In this part we want to find the biaxial strain in the (11-20) plane at which the mean nearest-neighbour distance of LaCuO2 (R-3m) reaches 1.931 Å, within 0.003 Å. To answer this we ran calculations with PBEsol in the unnamed plane-wave code. The runs were limited to -3, -1.5, 0, +1.5 and +3 %, so no other settings were available to us.

We started at 0 % and got 1.947 Å. So far the value is too high. We know that stretching a crystal usually moves its atoms apart, so the next step was -3 %, which gave 1.915 Å. A straight line through the last two runs reaches the target at about -1.5 %. The nearest setting we can use is -1.5 %, and it gives 1.931 Å. This meets the target of 1.931 Å within the tolerance, which ends the search.